Let's find the biaxial strain in the (001) plane at which the maximum zone-centre phonon frequency without LO shift of InP (zinc blende) hits 299.41 cm⁻¹, within 0.60 cm⁻¹. We use VASP with PBEsol for each run. Keep in mind that runs are possible only at -1.5, -0.75, 0, +0.75 and +1.5 %, and at no other setting.

A first run at 0 % gives 295.46 cm⁻¹. The value is below the target, and one point doesn't show us the direction. A second run at -0.75 % gives 299.51 cm⁻¹. That falls within the tolerance, so we are done.